**Determination of the biaxial strain in the (001) plane at which Ti3Te4 (C2/m) attains a given density of states near the Fermi level**

The question to be answered is at which biaxial strain in the (001) plane the density of states near the Fermi level of Ti3Te4 (C2/m) reaches 0.984 states/eV per atom, within 0.005 states/eV per atom. It is answered by calculations with PBE in VASP. Calculations can be carried out at the following settings only: -1, -0.5, 0, +0.5 and +1 %.

The first run, at 0 %, gives 0.928 states/eV per atom. As the result lies too low and one run gives no direction, a second calculation is carried out at +0.5 %. It yields 0.955 states/eV per atom. If the last two points are joined by a straight line, the target is met at roughly +1.04 %. At +1 %, the nearest setting that can be used, the result is 0.982 states/eV per atom. Since this lies within the tolerance, no further run is needed.